Among 13 crystals that contain arsenic, the one with a bulk modulus of 32.4 GPa, within 3.0 GPa, is sought. The bulk modulus is calculated for one candidate at a time, with PET-MAD-S 1.6 in UPET. For each candidate, volume per atom has already been calculated. The results are given in the table.

| candidate | volume per atom (Å³) |
|---|---|
| Zr4GeAs7 (Pm) | 19.261 |
| AlGa4As3N2 (R3m) | 17.637 |
| Ta4Nb4As3P5 (Pm) | 16.453 |
| Ga2In3Sb4As (Cm) | 31.067 |
| GaIn3Sb2As2 (P3m1) | 30.113 |
| Al2In2SbAs3 (Pmm2) | 27.057 |
| In3AsP2 (C222) | 26.597 |
| Ga7Sb6As (R3m) | 28.027 |
| Ca3AsCl3 (Pm-3m) | 27.140 |
| In2BAsN2 (Imm2) | 14.808 |
| Sr2AsH (P4/mmm) | 26.262 |
| Ca3AsI3 (Pm-3m) | 34.459 |
| Al2AsP (Ima2) | 21.701 |

The choice is guided by earlier results for crystals that contain arsenic. In these, a larger volume per atom mostly went with a lower bulk modulus. First, Ga2In3Sb4As is calculated. The result is 46.0 GPa. The value is too high. The next candidate, Ca3AsI3, has a larger volume per atom (34.459 Å³). For it, 31.5 GPa is obtained. With this crystal, the search is complete after two runs.